The Fermi velocity of crystals that contain lead: a search for a set value

We search among 10 crystals that contain lead for one with a Fermi velocity of 12.358 ×10⁵ m/s. A difference of 0.200 ×10⁵ m/s is allowed. Each candidate is calculated in turn with PBE in SIESTA 5.4.2.

The table shows the mean nearest-neighbour distance for each candidate. These values come from earlier calculations.

| candidate | structure | mean nearest-neighbour distance (Å) |
|---|---|---|
| Li2CdPb | Heusler | 2.959 |
| GePb | I-4m2 | 3.003 |
| SnPb | CsCl type | 3.427 |
| SiPb | I-4m2 | 2.927 |
| AlPb3 | P-6m2 | 3.243 |
| GePb | zinc blende | 2.811 |
| GePb2C | R3m | 2.477 |
| PtPb | NiAs type | 2.832 |
| SnPb | R-3m | 3.498 |
| BaPtPb | P-6m2 | 3.089 |

The mean nearest-neighbour distance helps us here. In earlier results for crystals that contain lead, crystals with a larger mean nearest-neighbour distance mostly also had a higher Fermi velocity. The search begins with PtPb, which gives 7.459 ×10⁵ m/s. This lies below the target. So we move to a larger mean nearest-neighbour distance. SnPb (CsCl type) has 3.427 Å and gives 12.238 ×10⁵ m/s. So this is the crystal we were looking for.